The question is which of 9 films that contain cadmium has an ionisation energy of 6.2 eV, within 0.1 eV. I calculated the ionisation energy for one candidate at a time, with PBE0@PBE in GPAW 26.7.0. The geometries come from an earlier relaxation with PBEsol. That is not the method behind the values here.

Earlier calculations give the band gap of each candidate. Here they are:

| candidate | crystal structure | film | band gap (eV) |
|---|---|---|---|
| CdF2(110) | fluorite | 9.5 Å | 5.8 |
| CdSnO3(11-20) | R-3 | 8.2 Å | 3.3 |
| Cd4HgTe5(100) | I-4 | 5.1 Å | 3.1 |
| MgCdS2(11-20) | P3m1 | 8.2 Å | 4.2 |
| BeCdSeS(11-20) | R3m | 7.7 Å | 4.0 |
| Mg2ZnCdO4(110) | P4mm | 11.0 Å | 3.2 |
| MgCdSe2(110) | I-42d | 10.6 Å | 3.5 |
| CdZnS2(11-20) | P3m1 | 7.9 Å | 4.0 |
| La2CdSnO6(001) | P2_1/c | 6.0 Å | 4.2 |

I went by a trend seen in earlier results for films that contain cadmium. Those with a larger band gap mostly have a higher ionisation energy.

I started with MgCdSe2(110), which gives 7.0 eV. That is too high. So the next candidate has a smaller band gap: Mg2ZnCdO4(110), at 3.2 eV. It gives 6.2 eV. That matches the target of 6.2 eV. The search ends with this crystal, after two runs.